Solution: tuning the band gap of In2O3 (R-3c) through the share of In replaced by Al

Here I determine the share of In replaced by Al at which In2O3 (R-3c) reaches a band gap of 6.24 eV, within 0.30 eV, by calculation with PBEsol+D3 in SIESTA 5.4.2. The structures used here had already been relaxed with r2SCAN. The settings available to me are 0, 25, 50, 75 and 100 %, and nothing in between.

Starting at 75 %, I get 3.67 eV. Too low. I need a second run to see which way to move, and at 25 % I obtain 1.68 eV. That moved away from the target. I turn back and run at 100 %, which gives 6.19 eV. This satisfies the tolerance, so no further run is needed.

For reference, here are all the runs described above, in the order they were carried out.

| share replaced (%) | band gap (eV) |
|---|---|
| 75 | 3.67 |
| 25 | 1.68 |
| 100 | 6.19 |